The question here is which of 10 crystals of space group P-42_1m has a volume per atom of 17.19 Å³, within 0.80 Å³. We calculate the volume per atom for one candidate at a time with PBEsol in GPAW. Known mean atomic mass of the candidates:

```json
[
  {"candidate": "HfTaO4", "mean atomic mass (u)": 70.6},
  {"candidate": "ZrHfO4", "mean atomic mass (u)": 55.6},
  {"candidate": "AlPO4", "mean atomic mass (u)": 20.3},
  {"candidate": "HfSiO4", "mean atomic mass (u)": 45.1},
  {"candidate": "VAlO4", "mean atomic mass (u)": 23.7},
  {"candidate": "Na2SrSiS4", "mean atomic mass (u)": 36.2},
  {"candidate": "BaTe3", "mean atomic mass (u)": 130.0},
  {"candidate": "AlAsO4", "mean atomic mass (u)": 27.7},
  {"candidate": "LiSbTe2", "mean atomic mass (u)": 96.0},
  {"candidate": "NbWO4", "mean atomic mass (u)": 56.8}
]
```

The choice is guided by a trend seen in earlier results for crystals of space group P-42_1m: the ones with a higher mean atomic mass mostly have a larger volume per atom. The first candidate is BaTe3, and its volume per atom comes out as 33.01 Å³. The result is above the target, so we move to a lower mean atomic mass and try HfTaO4, at 70.6 u. It gives 12.16 Å³. A linear estimate from the last two results points to a mean atomic mass of roughly 84.9 u. The closest remaining candidate is LiSbTe2, at 96.0 u, which gives 28.83 Å³. The search ends here. From the numbers so far and the rule guiding the search, the crystal we want needs a mean atomic mass somewhere between 70.6 u and 96.0 u. None of the candidates still untested falls in that range, so we are stopping. The best we saw was HfTaO4, with 12.16 Å³.